Among 13 crystals that contain germanium, the search is for a crystal with a density of 5.78 g/cm³, allowing 0.20 g/cm³. Each candidate's density is computed in turn with optB88-vdW in SIESTA 5.4.2.

As a guide, the following table gives the mean atomic mass of each crystal, already known.

```json
[
  {"candidate": "NiIr3Si3Ge", "structure": "Pm", "mean atomic mass (u)": 99.0},
  {"candidate": "TiTa2Si4Ge2", "structure": "C222", "mean atomic mass (u)": 74.2},
  {"candidate": "Si3Ge3N8", "structure": "Pm", "mean atomic mass (u)": 29.6},
  {"candidate": "La3In4Ge", "structure": "I4/mcm", "mean atomic mass (u)": 118.6},
  {"candidate": "Ga2Ge2Te5", "structure": "P-3m1", "mean atomic mass (u)": 102.5},
  {"candidate": "Si4GeC3", "structure": "P3m1", "mean atomic mass (u)": 27.6},
  {"candidate": "SiGe2Sn", "structure": "P-4m2", "mean atomic mass (u)": 73.0},
  {"candidate": "GeTe", "structure": "NiAs type", "mean atomic mass (u)": 100.1},
  {"candidate": "Mg2SiGeN4", "structure": "I-4", "mean atomic mass (u)": 25.7},
  {"candidate": "MgGeO3", "structure": "Cmcm", "mean atomic mass (u)": 29.0},
  {"candidate": "Co2GeP", "structure": "P-6m2", "mean atomic mass (u)": 55.4},
  {"candidate": "Ge2BiSb3Se8", "structure": "C222", "mean atomic mass (u)": 96.5},
  {"candidate": "Ni2SiGe", "structure": "Pmn2_1", "mean atomic mass (u)": 54.5}
]
```

Among crystals that contain germanium, previous calculations indicate that a higher mean atomic mass usually goes with a higher density. This trend informs which candidate to examine next.

The first candidate is SiGe2Sn, whose density comes out as 4.61 g/cm³.

The last result lies below the target, which points to a crystal with a higher mean atomic mass. Ge2BiSb3Se8, at 96.5 u, produces 5.76 g/cm³.

This crystal is therefore the one sought, and the search ends here.